Finding the biaxial strain in the (0001) plane that gives Ca3LiMgB3N6 (R-3m) the wanted density

Which biaxial strain in the (0001) plane gives Ca3LiMgB3N6 (R-3m) a density of 2.645 g/cm³, within 0.006 g/cm³? Calculations with PBEsol in VASP settle this. We pick the answer from 0, +1.2, +2.4 and +3.6 %, because those are the only settings we can run.

The first run, at 0 %, gives 2.690 g/cm³. The current value is too high. Physics tells us that stretching a crystal usually lowers its density. On that basis we pick +1.2 % next and get 2.646 g/cm³. The result falls within the tolerance, and we stop after two runs.